# Selecting from films with (001) faces by ionisation energy

Sought is the one among 9 films with (001) faces whose ionisation energy equals 6.365 eV within 0.100 eV. Each candidate is calculated in turn with r2SCAN using the unnamed code. The table below lists the mean nearest-neighbour distance of each candidate, taken from earlier calculations.

```
candidate	crystal structure	film	mean nearest-neighbour distance (Å)
CdO(001)	P4_2/mnm	5.4 Å	2.1409
Pb2TeSe(001)	C2/m	7.3 Å	2.9636
LiAgF4(001)	P2_1/c	4.0 Å	1.8738
SiGeO4(001)	P2_1/c	9.4 Å	1.7196
MgTe(001)	rock salt	9.0 Å	2.9017
MgNb2S4(001)	Pnnm	8.4 Å	2.4306
SrMoO4(001)	I4_1/a	9.1 Å	1.8999
HfSe2(001)	P2_1/c	13.2 Å	2.5927
SnO2(001)	Pbcn	7.9 Å	2.0128
```

For films with (001) faces, earlier results point to a trend: a larger mean nearest-neighbour distance mostly comes with a lower ionisation energy. The choice of candidates follows it.

For MgNb2S4(001), the first candidate, the result is 4.347 eV. The next candidate, LiAgF4(001), has a smaller mean nearest-neighbour distance (1.8738 Å), as the last result was too low. It gives 8.631 eV. According to a straight line through the last two results, the target corresponds to a mean nearest-neighbour distance near 2.1683 Å. CdO(001), whose mean nearest-neighbour distance of 2.1409 Å is closest among those left, yields 5.578 eV. From a linear estimate through the last two results, the target lies near a mean nearest-neighbour distance of 2.0720 Å. The closest remaining candidate is SnO2(001), at 2.0128 Å, which gives 7.495 eV. For a target of 6.365 eV, the expected mean nearest-neighbour distance range is 2.0128 Å to 2.1409 Å, given the results so far and the rule that steered the search. Among the candidates not yet tried, none lies in it. The closest computed value is 5.578 eV, belonging to CdO(001).